Target: a mean nearest-neighbour distance of 2.807 Å, give or take 0.040 Å. Candidates: 11 crystals of three elements. Method: revPBE in SIESTA 5.4.2, one crystal per run.

The mean atomic mass is known for all candidates. Here it is:

```
candidate	structure	mean atomic mass (u)
Hf3NbN4	P4/mmm	86
SnSiO4	Cmmm	35
Hf3SiO8	Immm	58
Ni7IrSi4	P-3m1	60
ZnSiO3	C2/m	28
CsCd4As3	P4/mmm	101
YAl2Ru3	P6/mmm	74
AlGaO3	Cm	29
NiIr3Si4	Pm	93
TaNbP2	Imm2	84
TiSi3O8	P2/m	22
```

The choice is guided by earlier results for crystals of three elements, in which a higher mean atomic mass mostly meant a larger mean nearest-neighbour distance.

Hf3SiO8 first. Its mean nearest-neighbour distance is 1.940 Å. Too low, so we go to a higher mean atomic mass: CsCd4As3 (101 u), which gives 2.923 Å. Join the last two results with a straight line and the target falls at a mean atomic mass near 96 u. We take NiIr3Si4, with 93 u, and get 2.408 Å. So this is where the search stops. Going by the results so far and the rule we used to pick candidates, the crystal we want should have a mean atomic mass between 93 u and 101 u. None of the untried candidates falls in that range. The closest we got was CsCd4As3's, at 2.923 Å.